## BaZrO3 (cubic perovskite): the strain along [111] under uniaxial stress required for a given maximum zone-centre phonon frequency without LO shift

It was to be found at which strain along [111] under uniaxial stress the maximum zone-centre phonon frequency without LO shift of BaZrO3 (cubic perovskite) comes to 477.12 cm⁻¹, within 0.40 cm⁻¹. For this, calculations were run with PBE in Quantum ESPRESSO. Only -1, -0.5, 0, +0.5 and +1 % are available as settings for these runs.

The search was started at 0 %, where 468.94 cm⁻¹ was obtained.

Too low a value was obtained, and one run does not show which way to go. A second run at +0.5 % gave 468.84 cm⁻¹.

Going in the other direction, a run at -0.5 % was made, giving 472.99 cm⁻¹.

From a straight line through the last two runs, the target is expected at about -1.50 %. The closest available setting is -1 %, and it gave 477.13 cm⁻¹.

This lies within the tolerance, and the search was stopped after four runs.